In this exercise we ask at which pressure the volume per atom of TiWGe (P-62m) reaches 14.947 Å³, within 0.040 Å³. We answer it with PET-OMAD-S calculations in UPET 0.3.1. For this exercise, a calculation can be done at 0, 3, 6 and 12 GPa, but not in between or beyond these values.

The first run, at 0 GPa, gives 15.407 Å³. With the result too high, we use a piece of physics: pressure lowers the volume per atom. That puts the next setting at 3 GPa, and the calculation gives 15.169 Å³.

The last two runs define a straight line that meets the target at around 5.8 GPa. At 6 GPa, the closest setting, we get 14.945 Å³. This meets the target of 14.947 Å³ within the tolerance, which took three runs in all.